**Locating the biaxial strain in the (001) plane at which PtSeS (C2/m) reaches a target density**

Calculations with LDA in SIESTA determine the biaxial strain in the (001) plane at which PtSeS (C2/m) has a density of 9.28 g/cm³, to within 0.02 g/cm³. The available settings are limited to -2.4, -1.6, -0.8 and 0 %.

The search begins at -2.4 %, with a result of 9.72 g/cm³. Current result: too high. Because stretching a crystal usually lowers its density, the search moves to -0.8 %. Result: 9.43 g/cm³. From a straight line through the two latest results, the target is expected near +0.03 %. At 0 %, the nearest setting available, the result is 9.29 g/cm³. The target was 9.28 g/cm³. This result is within tolerance, and the search stops here.